Crystals of space group R3 with a prescribed band gap

Which of the 13 crystals of space group R3 has a band gap of 3.83 eV, within 0.20 eV, is found by calculating candidates in turn with r2SCAN+rVV10 in VASP.

The following table lists the mean atomic mass of the candidates, which is known beforehand.

| candidate | mean atomic mass (u) |
|---|---|
| Ni2Sb2Se3S3 | 69.4 |
| AlGa5N6 | 38.3 |
| Ni2As2Se3S3 | 60.0 |
| Hf3Ge3N8 | 61.8 |
| Ge3SnO6 | 43.3 |
| Mn2P2Se3S3 | 50.5 |
| Mg2AsPSe6 | 62.8 |
| SnPb3O6 | 83.6 |
| Mg2SiSnO6 | 29.1 |
| Ni2Bi2Se3S3 | 86.8 |
| Al5BN6 | 19.1 |
| Ca2TiSnO6 | 34.3 |
| Ni2P2Se3S3 | 51.2 |

Within crystals of space group R3, earlier results show that candidates with a higher mean atomic mass mostly have a smaller band gap. The next candidate is chosen accordingly.

The search begins with Ni2As2Se3S3, which gives 0.00 eV. Since the value is below the target, we move to a lower mean atomic mass and take Al5BN6, whose mean atomic mass is 19.1 u. The result is 5.11 eV. From the last two results, a straight line places the target near a mean atomic mass of 29.3 u. Nearest among those left: Mg2SiSnO6 (29.1 u). Result: 4.37 eV. A line through the last two points meets the target at a mean atomic mass of about 36.4 u. AlGa5N6, with 38.3 u, lies closest and yields 2.72 eV. The linear estimate from the last two results is a mean atomic mass of about 32.1 u. The closest remaining candidate is Ca2TiSnO6, at 34.3 u, which gives 3.69 eV. This crystal meets the target 3.83 eV within the tolerance, so it is the one sought. The search ends after five runs.